Problem: find one of 8 crystals with the Heusler structure that contain germanium with a lattice parameter a of 6.095 Å, allowing 0.020 Å. Calculations use PET-OMat-S in UPET, one candidate at a time. The table lists the known mean atomic mass of every candidate.

| candidate | mean atomic mass (u) |
|---|---|
| MgIr2Ge | 120.3 |
| FeCo2Ge | 61.6 |
| InCo2Ge | 76.3 |
| VCo2Ge | 60.4 |
| LiCu2Ge | 51.7 |
| InNi2Ge | 76.2 |
| AuPd2Ge | 120.6 |
| MgCu2Ge | 56.0 |

The choice is guided by a trend seen in earlier results for crystals with the Heusler structure that contain germanium: a higher mean atomic mass mostly comes with a larger lattice parameter a.

1. The first candidate is MgIr2Ge. Its lattice parameter a comes out as 6.146 Å.
2. The value exceeds the target, so the choice moves to a lower mean atomic mass. InNi2Ge (76.2 u) gives 6.125 Å.
3. The result exceeds the target. We therefore choose FeCo2Ge, whose mean atomic mass is lower (61.6 u), and obtain 5.736 Å.

The search for a crystal with 6.095 Å ends without a match. The rule and the results so far place the required mean atomic mass between 61.6 u and 76.2 u. No untried candidate has mean atomic mass in this range. The closest of the computed values was that of InNi2Ge, namely 6.125 Å.